This section determines the share of O replaced by S at which the density of MgO (rock salt) reaches 2.683 g/cm³, within 0.040 g/cm³. The answer is obtained from PBEsol calculations in VASP 6.6.1. The available runs are restricted to the settings 0, 25, 50 and 100 %.

A first calculation at 50 % gives 2.917 g/cm³.
As the value is too high and its dependence on the setting is not yet known, the next run is placed at 100 %. It gives 2.697 g/cm³.
This meets the target within the tolerance, and the search is concluded.